To establish the strain along [110] under uniaxial stress at which the minimum direct gap of PbTiO3 (P4mm) equaled 1.709 eV to within 0.020 eV, a series of PBEsol calculations was run in FLEUR. Only the settings 0, +1.5, +3 and +4.5 % were available for the calculations.

We started at +3 % and obtained 1.851 eV.

With the value above the target and only one run available, the direction was unknown. A second run at +1.5 % gave 2.002 eV.

A linear estimate based on the last two runs gave about +4.4 %, and the next calculation was made at the nearest setting, +4.5 %. It gave 1.719 eV.

This value fell within the tolerance, so the search was concluded after three runs.